Question: at which strain along [010] under uniaxial stress does the band gap of Ba4Ti3O10 (Cmce) reach 1.809 eV, within 0.006 eV? Answered with PBEsol calculations in Quantum ESPRESSO. The available settings are -2.25, -1.5, -0.75 and 0 %, and no runs can be made at other values.

The first run, at 0 %, gives 1.926 eV. First run at an extreme setting: the value is too high. All remaining settings lie on one side of it. Next is -1.5 %, with a result of 1.864 eV. A straight line through the last two runs reaches the target at about -2.83 %. Nearest available setting: -2.25 %, giving 1.812 eV. This meets the target: -2.25 %, with 1.812 eV.